Using PBEsol in the unnamed plane-wave code, I searched for the biaxial strain in the plane normal to [001] that gives TiAl (P4/mmm) a volume per atom of 15.46 Å³, within 0.04 Å³. I can give results for -2.76, -2.15, -1.17, -1.06, 0 and +3.15 % only, since these are the settings at which runs are possible.

My first run is at 0 % and yields 15.77 Å³.
The value so far is too high. Since stretching a crystal usually gives it more volume, I moved to −2.15 %, which gave 15.45 Å³.
This is within the tolerance, so I stopped after two runs.